The question is which of 11 crystals that contain titanium reaches a volume per atom of 17.4 Å³, to within 0.8 Å³. Each candidate is calculated separately with PBE, using VASP. Below, the candidates are listed together with their mean atomic mass, which is known beforehand.

| candidate | structure | mean atomic mass (u) |
|---|---|---|
| Ti6Ge | P-62m | 51.40 |
| TiSn2Te4 | P6mm | 113.67 |
| TiBr3 | R-3m | 71.89 |
| Ti2Si | cubic Laves | 41.27 |
| TiH4 | Fm-3m | 10.38 |
| LiTi2Ga4 | I4/mmm | 54.51 |
| SrTi2O4 | spinel | 35.34 |
| BaTiO3 | R3m | 46.64 |
| Ti3AlB3 | P-3m1 | 29.00 |
| TiB | CsCl type | 29.34 |
| TiMoSe4 | P-3m1 | 76.62 |

Earlier results for crystals that contain titanium show that those with a higher mean atomic mass mostly have a larger volume per atom. This rule guides the choice of the next candidate.

1. Starting with TiMoSe4, we obtain 23.3 Å³.
2. Too high. Following the rule of thumb, we pick LiTi2Ga4, with a lower mean atomic mass of 54.51 u. The result is 17.1 Å³.

This result is within the tolerance, so this is the crystal being sought.